**Search over biaxial strain in the (010) plane for a target volume per atom in ScNbSn4 (F222)**

For ScNbSn4 (F222), the biaxial strain in the (010) plane was sought at which the volume per atom equals 21.89 Å³ to within 0.05 Å³, using GPAW with PBEsol. Calculations are available only at 0, +1, +2 and +3 %.

An initial calculation at 0 % resulted in 21.19 Å³.

As the result is too low and stretching a crystal usually gives it more volume, the search was moved accordingly. With +1 %, 21.54 Å³ was obtained.

Joining the last two results by a straight line puts the target at roughly +2.0 %. At +2 %, the nearest available setting, the result was 21.89 Å³.

With this result inside the tolerance, the search was concluded after three runs.